Screening crystals of space group C222 for a chosen effective electron mass

Aim: find which of 13 crystals of space group C222 reaches an effective electron mass of 0.361 mₑ, give or take 0.050 mₑ. Method r2SCAN, program unnamed, one crystal at a time. Earlier calculations give the following band gap for the candidates:

| candidate | band gap (eV) |
|---|---|
| Si2GeO6 | 5.42 |
| Hf2TiO6 | 4.81 |
| HfSn3O8 | 3.17 |
| Si2SnO6 | 4.00 |
| ZrTi3O8 | 2.66 |
| ZrHfGe2O8 | 3.65 |
| Ge2CO6 | 4.25 |
| Mg2CdHg2Te5 | 1.01 |
| TiC2O6 | 3.08 |
| ZrSi2O6 | 5.60 |
| Mg4Cd5HgTe10 | 1.57 |
| In6SbAsP4 | 0.47 |
| Sn2CO6 | 2.37 |

For crystals of space group C222, earlier results suggest that the effective electron mass is mostly larger where the band gap is larger. I pick candidates on that basis. Run 1 is Ge2CO6, giving 0.478 mₑ. The result is too high. Next is Si2SnO6, with a band gap of 4.00 eV, which is smaller. It gives 0.618 mₑ. Si2SnO6 does not follow the guide: its result is further off. So band gap is not the only thing that matters, and I continue. Since the value is too high, I pick HfSn3O8, whose band gap is smaller at 3.17 eV. Result: 0.335 mₑ. This is the crystal sought. Search finished after three runs.